### Selecting among crystals with the spinel structure that contain oxygen by mean nearest-neighbour distance

The runs below search 16 crystals with the spinel structure that contain oxygen for one with a mean nearest-neighbour distance of 2.0808 Å, within 0.0080 Å. Candidates are taken in turn, and each is calculated with MACE-MPA-0 in MACE.

The known mean atomic masses of the candidates are given in the table that follows.

```json
[
  {"candidate": "Al2GeO4", "mean atomic mass (u)": 27},
  {"candidate": "FeRh2O4", "mean atomic mass (u)": 47},
  {"candidate": "CoRh2O4", "mean atomic mass (u)": 47},
  {"candidate": "Cr2FeO4", "mean atomic mass (u)": 32},
  {"candidate": "In2CdO4", "mean atomic mass (u)": 58},
  {"candidate": "Mg2TiO4", "mean atomic mass (u)": 23},
  {"candidate": "PdRh2O4", "mean atomic mass (u)": 54},
  {"candidate": "GeFe2O4", "mean atomic mass (u)": 35},
  {"candidate": "Ga2CuO4", "mean atomic mass (u)": 38},
  {"candidate": "V2AlO4", "mean atomic mass (u)": 28},
  {"candidate": "Cr2CoO4", "mean atomic mass (u)": 32},
  {"candidate": "GeNi2O4", "mean atomic mass (u)": 36},
  {"candidate": "Ga2CoO4", "mean atomic mass (u)": 37},
  {"candidate": "CdFe2O4", "mean atomic mass (u)": 41},
  {"candidate": "Zn2SnO4", "mean atomic mass (u)": 45},
  {"candidate": "MnGa2O4", "mean atomic mass (u)": 37}
]
```

The choice of candidates followed a trend seen in earlier results for crystals with the spinel structure that contain oxygen, where a higher mean atomic mass mostly comes with a larger mean nearest-neighbour distance.

A first calculation, for Zn2SnO4, returns 2.0378 Å.

The result is too low. A crystal with a higher mean atomic mass is chosen next, namely FeRh2O4, with 47 u, and the calculation gives 2.0394 Å.

The value falls short, so PdRh2O4 is calculated next, as its mean atomic mass of 54 u is higher. This gives 2.0777 Å.

This crystal is therefore the one the search was looking for, found after three runs.